The aim was to find which of 13 crystals that contain lead had a minimum direct gap of 2.435 eV, within 0.080 eV. The minimum direct gap was calculated for one candidate at a time with PBEsol in FLEUR. Before these calculations, the structures were relaxed with PBE.

For all candidates, the mean atomic mass was known beforehand:

```
candidate             mean atomic mass (u)
Pb2SeS (P4/mmm)                        131
Sr2MgNb2PbO9 (P-3m1)                    49
ZrHfPb2O6 (P4/mmm)                      78
Li2Mg2Pb2O5 (P-3m1)                     51
Pb3TeS2 (P-3m1)                        136
Ti2SnPb3O9 (P4/mmm)                     65
TiSnPb2O6 (Fm-3m)                       68
HfSnPb2O6 (P4/mmm)                      81
MgPb2Se3 (P-3m1)                       113
CdPbSe2 (P3m1)                         119
BaSn2PbO6 (Amm2)                        68
HfPbSO2 (P4/mmm)                        90
MgPb2SeS2 (Imm2)                        97
```

For crystals that contain lead, earlier results indicated that the minimum direct gap was mostly smaller when the mean atomic mass was higher. Candidates were picked on that basis.

The first calculation, for Sr2MgNb2PbO9, returned 2.985 eV.

Too high. A higher mean atomic mass was sought, and TiSnPb2O6, at 68 u, gave 2.466 eV.

It matched 2.435 eV within the tolerance, which identified it as the crystal looked for. The search took two runs.